Using PBE in CP2K 2026.2, we searched for the biaxial strain in the (0001) plane at which the band gap of BaSrZr2O6 (R3m) came to 3.16 eV, within 0.02 eV. Before these calculations, all structures had been relaxed with PBEsol. Calculations could be done only for the settings 0, +0.75, +1.5 and +2.25 %, and no values between or beyond these were available.

The search began at +2.25 %, with a result of 3.00 eV. With the first result too low at the outermost setting, only one direction was left to search. I then ran +1.5 %, and it gave 3.12 eV. The direction was right but the step was too small. A run further on, at +0.75 %, gave 3.23 eV. The search ended without a suitable setting. The target of 3.16 eV lay between the results for +0.75 % and +1.5 %, which are neighbouring settings, but neither result was within the tolerance. The closer one was +1.5 %, with 3.12 eV, and a straight line between the two results reached the target at about +1.23 %.